Searching among films that contain aluminium for a target ionisation energy

Which of these 10 films that contain aluminium has an ionisation energy of 8.1 eV, within 0.1 eV? To answer that, the candidates were calculated one at a time with HSE06@PBE in GPAW 26.7.0. Before these calculations, the structures were relaxed with LDA, which is a different method from the one used for the values here.

The table below lists the band gap for each candidate, as known from earlier calculations.

| candidate | crystal structure | film | band gap (eV) |
|---|---|---|---|
| GaAlSb2(11-20) | R3m | 8.6 Å | 1.14 |
| GaAlP2(11-20) | P3m1 | 5.7 Å | 1.86 |
| Al2In2As3P(010) | Cm | 4.1 Å | 2.44 |
| Al3As2P(100) | I-4m2 | 7.9 Å | 1.89 |
| Al2O3(0001) | R-3c | 6.5 Å | 6.66 |
| Al2Ga2In2As5P(11-20) | – | 8 Å, P at the surface | 1.74 |
| Al2GaP3(11-20) | P3m1 | 9.6 Å | 1.67 |
| YAlO3(11-20) | P3m1 | 9.9 Å | 4.39 |
| Al2Ga3N5(110) | – | 8 Å, Al at the surface | 2.94 |
| Al2GaInO6(10-10) | P-3m1 | 10.9 Å | 3.38 |

Earlier results for films that contain aluminium show that those with a larger band gap mostly have a higher ionisation energy. That gives a sensible way to choose which candidate to try.

1. Starting with Al2In2As3P(010), the calculated ionisation energy is 5.8 eV.
2. Since the value falls short, the next candidate is Al2O3(0001), whose band gap of 6.66 eV is larger. The result is 8.0 eV.

This is close enough to the target of 8.1 eV, so the search ends here, after two runs.